The aim is to find which of 9 crystals of space group P4/nmm has a band gap of 3.1 eV, within 0.1 eV. The band gap is calculated for one candidate at a time with PBE0@PBE in GPAW 26.7.0. The calculations used crystal structures that had been relaxed beforehand with PBE+D3(BJ). Each candidate's mean atomic mass is known in advance and is given in the following table.

| candidate | mean atomic mass (u) |
|---|---|
| BiIO | 117.3 |
| SbBrO | 72.6 |
| BiClO | 86.8 |
| NaHS | 18.7 |
| BaSnF4 | 55.3 |
| BiBrO | 101.6 |
| SnPbO2 | 89.5 |
| LiHO | 8.0 |
| YIO | 77.3 |

Among crystals of space group P4/nmm, a higher mean atomic mass has mostly come with a smaller band gap in earlier results. The search used this to decide which candidate to try.

The first candidate is LiHO, and its band gap comes out as 6.9 eV. The value lies above the target. The next candidate, BiBrO, has a higher mean atomic mass of 101.6 u and gives 3.7 eV. Because this is too high, we move to a higher mean atomic mass and calculate BiIO, whose mean atomic mass is 117.3 u. This gives 3.1 eV. This is within the tolerance, and the search ended after three runs with this crystal.